Crystals that contain niobium screened for a given formation energy

Calculations with PBEsol in Quantum ESPRESSO 7.5 were run one candidate at a time to find which of 12 crystals that contain niobium had a formation energy of -1.3873 eV/atom, within 0.0600 eV/atom. The table below gives the mean atomic mass of every candidate, which was known beforehand.

| candidate | structure | mean atomic mass (u) |
|---|---|---|
| Hf4Nb2C3N3 | Pm | 81.5 |
| NbAg2OsO6 | R-3 | 59.5 |
| Ti4NbN5 | C2/m | 35.4 |
| Ti3Nb2N5 | I4/mmm | 39.9 |
| NbGaPt | half-Heusler | 119.2 |
| Li2Nb2Te3O3 | R3 | 63.0 |
| Ta2Nb2CN3 | C2/m | 75.2 |
| NbCo2Mo | Cmmm | 76.7 |
| HfTiNbN3 | I4mm | 60.2 |
| NbB2 | I4_1/amd | 38.2 |
| KLaTiNbO6 | F-43m | 41.5 |
| Nb6IrSn | Pm-3 | 108.5 |

Among crystals that contain niobium, earlier results indicated that the formation energy was mostly higher where the mean atomic mass was higher. The search was guided by this.

1. Ti3Nb2N5 was taken first, and its formation energy came out at -1.6601 eV/atom.
2. Since the value was too low, the next candidate had a higher mean atomic mass. This was KLaTiNbO6, with a mean atomic mass of 41.5 u, and it gave -2.9804 eV/atom.
3. Against expectation from the rule of thumb, the value for KLaTiNbO6 moved away from the target, so other factors besides mean atomic mass played a part. The search was continued. With the result too low, we chose Nb6IrSn, whose mean atomic mass of 108.5 u was higher. Its calculation gave -0.2884 eV/atom.
4. From the last two results, a linear estimate pointed to a mean atomic mass of about 81.1 u. Among the remaining candidates, Hf4Nb2C3N3 was closest, with 81.5 u, and its result was -1.3844 eV/atom.

That result matched -1.3873 eV/atom within the tolerance, so the search stopped after four runs.